For TiSe5 (Cmcm), the biaxial strain in the (010) plane is varied until the volume per atom comes within 0.070 Å³ of 24.308 Å³, with each setting calculated in Quantum ESPRESSO at the rev-vdW-DF2 level. Runs are restricted to the settings -1.2, 0, +1.2 and +2.4 %.

The search is started at +2.4 %, where 25.302 Å³ is found. The value obtained so far is too high. Since stretching a crystal usually gives it more volume, the next run is made with +1.2 %, which gives 24.824 Å³.

A straight line through the last two runs reaches the target at about -0.1 %. The nearest available setting, 0 %, is used next and gives 24.348 Å³. The search therefore ends, the target of 24.308 Å³ having been reached within the tolerance after three runs.